At which share of Al replaced by Ti does the volume per atom of Al2O3 (R-3c) reach 9.527 Å³, within 0.080 Å³? We answer this with PBEsol calculations in GPAW. The workflow accepts only 0, 25, 50, 75 and 100 % as settings, so the answer has to come from this list.

The first run, at 25 %, gives 9.142 Å³. Since the value is too low and one point gives no direction, we add a run at 0 %, which yields 8.654 Å³. A straight line through the last two runs reaches the target at about 45 %. The nearest available setting is 50 %, which gives 9.539 Å³. That is close enough to the target of 9.527 Å³, and the search ends.